Setting the shortest interatomic distance of WSe2 (P6_3/mmc) by variation of pressure

Calculations (PBE+D3(BJ), the unnamed code) are used to find at which pressure the shortest interatomic distance of WSe2 (P6_3/mmc) equals 2.544 Å, to within 0.002 Å. Only the settings -2, -1, 0, 0.3, 0.7, 1.5, 3, 5, 7.5 and 10 GPa are available for calculation.

A first run at 0 GPa gives 2.534 Å.

Result so far: too low. It is known that pressure usually brings the atoms closer together. Accordingly, -2 GPa was run next and gave 2.543 Å.

The value is within the tolerance, and the search was stopped here, after two runs.